**Selecting from crystals of space group I-42m by band gap**

Calculations with BLYP in VASP are used to find which of 9 crystals of space group I-42m has a band gap of 2.27 eV. Candidates are taken one by one, and a deviation of up to 0.10 eV is accepted. Relaxation of the structures was done earlier, using r2SCAN.

The known mean atomic masses of the candidates are listed below.

| candidate | mean atomic mass (u) |
|---|---|
| ZnAu2GeS4 | 83 |
| ZnAu2SnS4 | 88 |
| HfZnAu2S4 | 96 |
| BaNa2SiSe4 | 66 |
| ZnAu2SiS4 | 77 |
| ZnCu2GeSe4 | 73 |
| LaYAl2O6 | 38 |
| LaScAl2O6 | 33 |
| Cu3SbSe4 | 79 |

In crystals of space group I-42m, as earlier results show, the band gap mostly falls as the mean atomic mass rises: a higher mean atomic mass goes with a smaller band gap. This guides the search. For a start, LaYAl2O6 is taken. Its band gap is 3.81 eV. The value lies above the target, so the next candidate needs a higher mean atomic mass. BaNa2SiSe4, with 66 u, gives 2.33 eV. This is the crystal the search was aiming for.